For CoCu (Cmmm), the mean nearest-neighbour distance depends on the pressure. The aim is a mean nearest-neighbour distance of 2.4051 Å, within 0.0030 Å. We calculate it with MACE-MPA-0 in MACE. Runs are possible at 0, 5, 10 and 20 GPa, and at no other setting.

The first run, at 0 GPa, gives 2.4432 Å.

The current value is too high. We recall that pressure usually brings the atoms closer together. This points to 10 GPa as the next setting, and the calculation gives 2.4071 Å.

The target of 2.4051 Å is thus met. The search required two runs.